# Picking one crystal from films that contain mercury by its work function

Using PBE in Quantum ESPRESSO, candidates from 14 films that contain mercury are calculated in turn to find a work function of 2.718 eV, within 0.100 eV. The candidates, with mean nearest-neighbour distance as known from earlier calculations:

\begin{tabular}{lrrr}
\hline
candidate & crystal structure & film & mean nearest-neighbour distance (Å) \\
\hline
MgHg2(100) & I4/mmm & 5.9 Å & 2.9627 \\
Na3In2Hg4(10-10) & – & 14 Å, In at the surface & 3.0981 \\
ZnHg2(0001) & – & 7 Å, Hg at the surface & 2.6325 \\
HgPd2Pt(010) & C2/m & 5.8 Å & 2.7304 \\
Ag3Hg2Pb5(110) & – & 13 Å, Hg at the surface & 3.1508 \\
LiMgHgPd(110) & F-43m & 9.2 Å & 2.7665 \\
SrHg(110) & CsCl type & 5.7 Å & 3.3197 \\
Ca4AgHgSi2(010) & – & 8 Å, Hg at the surface & 2.8581 \\
Cd3Hg2O5(110) & – & 8 Å, Hg at the surface & 2.3324 \\
Na6Cu2HgO6(110) & – & 7 Å, Cu at the surface & 2.0748 \\
NaHg2(10-10) & – & 14 Å, Hg at the surface & 3.1498 \\
Na3Al2Hg4(10-10) & – & 14 Å, Al at the surface & 2.9793 \\
NaHg(001) & Cmcm & 10.7 Å & 3.1889 \\
Hg3Te2S(110) & – & 14 Å, S at the surface & 2.7170 \\
\hline
\end{tabular}

Earlier results for films that contain mercury show that those with a larger mean nearest-neighbour distance mostly have a smaller work function. This guides the choice. The first candidate is Na6Cu2HgO6(110). Its work function comes out as 4.254 eV. Since the value is too high, HgPd2Pt(010) is tried next for its larger mean nearest-neighbour distance of 2.7304 Å. It gives 4.843 eV. Against the rule of thumb, HgPd2Pt(010) moved the result away from the target. So the mean nearest-neighbour distance is not the only factor. Searching on. Since the value is too high, SrHg(110) is tried next for its larger mean nearest-neighbour distance of 3.3197 Å. It gives 2.744 eV. This is the crystal sought, and the search ends.